The aim is to find the pressure at which the density of ZnSe (zinc blende) equals 5.347 g/cm³ to within 0.008 g/cm³. Calculations were performed with Stillinger-Weber in LAMMPS. Within this data set, the setting takes the values 0, 0.5, 1, 1.5 and 2 GPa only.

The initial calculation at 2 GPa yields 5.426 g/cm³. Because pressure raises the density and the present value is too high, setting 1 GPa was taken next. It gave 5.346 g/cm³. This is within the tolerance, and the search ends after two runs. Exactly 5.347 g/cm³ is expected at about 1.013 GPa, as interpolated between the runs.